The goal here is to find, among 10 crystals that contain phosphorus, a crystal with a minimum optical phonon frequency of 215.87 cm⁻¹, within 5.00 cm⁻¹. Each candidate is calculated separately with PW91 in GPAW. Earlier calculations give the volume per atom for every candidate, as shown in the following table.

| candidate | structure | volume per atom (Å³) |
|---|---|---|
| Al2GaInP4 | P3m1 | 22.23 |
| AlBPN | P3m1 | 11.65 |
| Ga3As2P | Imm2 | 22.96 |
| BP | wurtzite | 11.77 |
| Al2AsP | R3m | 22.14 |
| GaInP2 | P-4m2 | 23.63 |
| GaP | wurtzite | 21.24 |
| Sr2P2CCl2 | C2/m | 27.47 |
| GaBP2 | P3m1 | 16.28 |
| GaInAsP | Pmm2 | 25.03 |

We can narrow the search with a trend seen in earlier results for crystals that contain phosphorus: those with a larger volume per atom mostly have a lower minimum optical phonon frequency. We begin with GaInAsP. Its minimum optical phonon frequency comes out as 65.29 cm⁻¹. The value falls short of the target, so we go to a smaller volume per atom. For BP (volume per atom 11.77 Å³), the result is 216.74 cm⁻¹. This result meets the tolerance, so this crystal is the one we wanted.